For SnS2 (single layer), the biaxial strain in its plane giving a mean nearest-neighbour distance of 2.560 Å, within 0.002 Å, was sought. The runs used LDA in CP2K. Runs were available for 0, +1, +2 and +3 %, and only for these.

A first run was made at 0 %. It gave 2.549 Å. +2 % was run next and gave 2.570 Å. It lay on the side indicated by physics, since stretching a crystal usually moves its atoms apart and the value so far had been too low. A linear estimate from the last two runs put the target at about +1.0 %. The run was made at +1 %, the closest setting available, and gave 2.560 Å. The result lay within the tolerance of the target, so no further runs were made.